Calculations with PBE+D3 in CP2K are used to identify, among 12 crystals of space group I-4m2, a crystal with a volume per atom of 23.2 Å³, within 0.5 Å³. Candidates are taken one at a time. The mean atomic mass of each candidate is already known and is listed below.

```
candidate    mean atomic mass (u)
Al3Ga4BiAs6                 72.74
MgCd2Te3                   105.32
SiGe9                       68.18
Ga3SbAs2                    80.13
AlIn2AsP2                   65.58
GaIn2AsP2                   72.71
Al3SbP2                     44.11
Al3Sb2As                    66.56
MgZn2Te3                    89.64
Ca4SbBr2N                   56.99
MgHg2Te3                   134.71
Al3Ga4SbAs6                 66.51
```

Earlier results for crystals of space group I-4m2 show that a higher mean atomic mass mostly goes with a larger volume per atom. This tendency guided the choice of candidates.

1. Starting with Al3Ga4SbAs6, the calculated value is 24.3 Å³.
2. The value exceeds the target. The next candidate therefore has a lower mean atomic mass: AlIn2AsP2, at 65.58 u, which gives 25.0 Å³.
3. Contrary to the rule of thumb, AlIn2AsP2 gives a value further from the target. The mean atomic mass is therefore not the sole factor, and the search goes on. To lower the result, a candidate with a lower mean atomic mass is selected: Ca4SbBr2N (56.99 u), giving 26.7 Å³.
4. The calculation for Ca4SbBr2N moved the result away from the target, in contradiction to the rule of thumb. The mean atomic mass alone does not decide the outcome, and further candidates are calculated. To lower the result, a candidate with a lower mean atomic mass is selected: Al3SbP2 (44.11 u), giving 23.3 Å³.

This crystal is therefore the one sought.